# Search among lead-doped crystals for a set substitution energy

Goal: among 15 lead-doped crystals, find one with a substitution energy of 7.033 eV (tolerance 0.300 eV). Each candidate is calculated separately in UPET 0.3.1 at the PET-OMAD-S level.

Known distance to the site's neighbours values for the candidates, from earlier calculations:

| candidate | crystal structure | defect | mean distance to neighbours (Å) |
|---|---|---|---|
| AgAu2Sn | P-6m2 | Pb-doped, cell of 32 atoms | 2.91 |
| RuBiO3 | R3c | Pb-doped, cell of 30 atoms | 2.57 |
| Zr2SeC | R-3m | Pb-doped, cell of 28 atoms | 2.52 |
| TaNb2C3 | Immm | Pb-doped, +2% biaxial strain in the (001) plane, cell of 30 atoms | 2.34 |
| MgCu4Sn | F-43m | Pb-doped, cell of 24 atoms | 2.95 |
| Al2Ga4P5N | C2 | Pb-doped, cell of 36 atoms | 2.36 |
| Mo | bcc | Pb-doped, cell of 32 atoms | 2.81 |
| Ta3NbC4 | Cmmm | Pb-doped, cell of 32 atoms | 2.33 |
| Mg2Cd | Cmcm | Pb-doped, cell of 36 atoms | 3.19 |
| Zr5Ga3O | P6_3/mcm | Pb-doped, cell of 36 atoms | 2.85 |
| Hf2SiAs3 | P-4m2 | Pb-doped, cell of 24 atoms | 2.79 |
| MgZn2 | P6_3/mmc | Pb-doped, cell of 36 atoms | 3.11 |
| NaAu2 | cubic Laves | Pb-doped, cell of 24 atoms | 3.29 |
| GaIn3As2P2 | Cm | Pb-doped, cell of 32 atoms | 2.67 |
| Al2SbAs | P-4m2 | Pb-doped, cell of 32 atoms | 2.81 |

Earlier results for lead-doped crystals show that those with a larger distance to the site's neighbours mostly have a lower substitution energy. This guides the choice. For Pb-doped MgCu4Sn, taken first, the substitution energy is 0.784 eV. The result lies below the target. The next candidate therefore has a smaller distance to the site's neighbours: Pb-doped Ta3NbC4, at 2.33 Å, which gives 7.441 eV. Drawing a straight line through the two latest points gives a distance to the site's neighbours of roughly 2.37 Å. Pb-doped Al2Ga4P5N, with 2.36 Å, is nearest and yields 2.621 eV. To bring the value up, Pb-doped TaNb2C3 is chosen (distance to the site's neighbours 2.34 Å, smaller). Result: 7.184 eV. That matches. Search done after four runs.